# Screening crystals of space group P2/m that contain germanium by their maximum zone-centre phonon frequency without LO shift

Calculations with PET-OMat-S in UPET are used to identify which of 12 crystals of space group P2/m that contain germanium reaches a maximum zone-centre phonon frequency without LO shift of 401.5 cm⁻¹, within 9.0 cm⁻¹, by taking the candidates one at a time.

Each candidate's bulk modulus is available from earlier calculations, and the table that follows sets these values side by side.

```
candidate  bulk modulus (GPa)
Ge4Te2SeS                  49
Ge3SeS2                    61
GeBiSbTe4                  34
TiTa2VGe4                 142
Zr4Si3Ge                  103
Ti4Si3Ge                  122
Ge3C                       69
V4GeSn3                    83
W2Si3Ge                   201
Cd3Ni4Ge3                 100
LaAlAu3Ge                  89
Hf4Si3Ge                  118
```

Earlier results for crystals of space group P2/m that contain germanium show that those with a higher bulk modulus mostly have a higher maximum zone-centre phonon frequency without LO shift as well. This trend guides the choice of which candidate to try next.

1. Taking Zr4Si3Ge first, we obtain 355.0 cm⁻¹.
2. Since the value lies below the target, we turn to a crystal with a higher bulk modulus, namely Hf4Si3Ge with 118 GPa, and obtain 354.2 cm⁻¹.
3. The result for Hf4Si3Ge moved away from the target, against the rule of thumb, so the bulk modulus is clearly not all that counts. The search continues nonetheless. Because the last value is too low, the next candidate should have a higher bulk modulus. Ti4Si3Ge, at 122 GPa, is chosen and yields 373.2 cm⁻¹.
4. Being below the target, the result points toward a higher bulk modulus, so we calculate TiTa2VGe4 (142 GPa) and find 284.7 cm⁻¹.
5. TiTa2VGe4 brings the value further from the target, contrary to the guide. The bulk modulus is therefore not all that counts, and the search continues. Because the last value is too low, the next candidate should have a higher bulk modulus. W2Si3Ge, at 201 GPa, is chosen and yields 406.4 cm⁻¹.

This is within the tolerance around the target of 401.5 cm⁻¹, so the crystal sought has been found.